The 14 films with (11-20) faces that contain phosphorus considered here are calculated one at a time with PBE in VASP, until one gives an ionisation energy of 4.81 eV within 0.04 eV. The table below lists the mean nearest-neighbour distance for each candidate, taken from earlier calculations.

\begin{tabular}{lrrr}
\hline
candidate & crystal structure & film & mean nearest-neighbour distance (Å) \\
\hline
AlIn4As4P(11-20) & R3m & 4.3 Å & 2.54 \\
CdSnBiP(11-20) & R3m & 4.5 Å & 2.58 \\
Al2PN(11-20) & R3m & 6.9 Å & 1.98 \\
Al2InP3(11-20) & P3m1 & 8.0 Å & 2.38 \\
Ga3SbAsP(11-20) & P3m1 & 4.1 Å & 2.41 \\
Al3GaAs3P(11-20) & R3m & 4.0 Å & 2.38 \\
GaInSbP(11-20) & P3m1 & 6.4 Å & 2.52 \\
Al4SbAs2P(11-20) & R3m & 8.2 Å & 2.45 \\
Al4InAs2P3(11-20) & R3m & 4.0 Å & 2.36 \\
Al2AsP(11-20) & P3m1 & 4.0 Å & 2.34 \\
Al4GaP5(11-20) & R3m & 5.8 Å & 2.35 \\
AlInP2(11-20) & R3m & 10.1 Å & 2.41 \\
Al3SbAsP(11-20) & P3m1 & 8.2 Å & 2.45 \\
K2Pb2SbP(11-20) & P3m1 & 4.4 Å & 2.93 \\
\hline
\end{tabular}

Earlier results for films with (11-20) faces that contain phosphorus show that those with a larger mean nearest-neighbour distance mostly have a lower ionisation energy. This guides the choice of candidate. The first candidate is Al3SbAsP(11-20), with an ionisation energy of 5.13 eV. The result exceeds the target. The next candidate is therefore CdSnBiP(11-20), whose mean nearest-neighbour distance is larger at 2.58 Å, and it yields 4.84 eV. This crystal meets the target within the tolerance and is the one sought, found after two runs.